## Biaxial strain in the (10-10) plane and the mean nearest-neighbour distance of V2GaC (P6_3/mmc)

The biaxial strain in the (10-10) plane is sought at which the mean nearest-neighbour distance of V2GaC (P6_3/mmc) comes to 2.1554 Å, within 0.0020 Å. The mean nearest-neighbour distance is calculated with HSEsol in the unnamed plane-wave code. Only the settings -2.4, -1.2, 0, +1.2 and +2.4 % are available for calculation.

The first run is at 0 % and gives 2.1512 Å.

The value is too low. Given that stretching a crystal usually moves its atoms apart, the appropriate next setting is +2.4 %. The run with +2.4 % gives 2.1595 Å.

By a straight line through the last two points, the target lies at about +1.2 %. Next run at +1.2 %, the nearest possible setting, gives 2.1553 Å.

The result lies within the tolerance around the target 2.1554 Å. The search stops after three runs.